### A screen of crystals that contain aluminium by elastic constant C33

Our aim was to find a candidate among 10 crystals that contain aluminium with an elastic constant C33 within 9 GPa of 266 GPa. The calculations were done one crystal at a time in UPET with PET-OMat-S. Earlier calculations give us the formation energy of each candidate, listed in the following table.

```
candidate,structure,formation energy (eV/atom)
Al2Cu2Pt,R3m,-0.2627
TiAlRh2,P4/mmm,-0.9296
ScAl2GaN4,P4mm,-1.0576
Al4PdIr,P4/mmm,-0.5706
Al5Co,R-3c,-0.0972
Al2Pt,I4/mcm,-0.7149
Sc3AlInN5,R3m,-1.3089
Al6CoCu,P-6m2,-0.1670
Sc2AlN3,P-3m1,-1.6717
Ti4AlSiC2,P-6m2,-0.7772
```

Among crystals that contain aluminium, earlier results show that a lower elastic constant C33 is mostly found where the formation energy is higher. This guided our choice. The first candidate is Al6CoCu, and its elastic constant C33 comes out as 184 GPa. This is lower than we want, so we went to Al4PdIr, whose formation energy of -0.5706 eV/atom is lower. We get 274 GPa. This matches 266 GPa within the tolerance, so the search is over.